The task is to find the biaxial strain in the (0001) plane at which Zn6Cd2SeS7 (P3m1) has a density of 4.62 g/cm³, to within 0.01 g/cm³. Each run uses PET-OMAD-S in UPET 0.3.1. Runs can only be done at -1.6, -0.8, 0, +0.8 and +1.6 %. Nothing in between is available.

Starting at 0 %, the calculation returns 4.57 g/cm³. So far the result is too low. It is known that stretching a crystal usually lowers its density. This points to -1.6 % as the next setting, and it gives 4.67 g/cm³. A straight line through the two latest runs crosses the target at about -0.80 %. The run at -0.8 %, nearest to this, gives 4.62 g/cm³. That is close enough to the target of 4.62 g/cm³, so the search stops here after three runs.

For reference, the runs are collected here in the order in which they were carried out.

| strain (%) | density (g/cm³) |
|---|---|
| 0 | 4.57 |
| -1.6 | 4.67 |
| -0.8 | 4.62 |